# Finding the biaxial strain in the (001) plane at which W2Mo2Te5Se3 (Pm) reaches a target in-plane stress

This section seeks the biaxial strain in the (001) plane that brings the in-plane stress of W2Mo2Te5Se3 (Pm) to −2.76 GPa, within 0.30 GPa. The calculations are done with PBE+D3(BJ) in the unnamed code. Within this work, runs are possible at -1.5, -0.75, +0.75 and +1.5 % and at no other settings.

At +0.75 %, the first run yields 1.33 GPa. It is known that more stretching needs more tensile stress. With the present value too high, the next run therefore uses −1.5 %, which yields −2.81 GPa. Here the tolerance is met, and the search stops after two runs in total.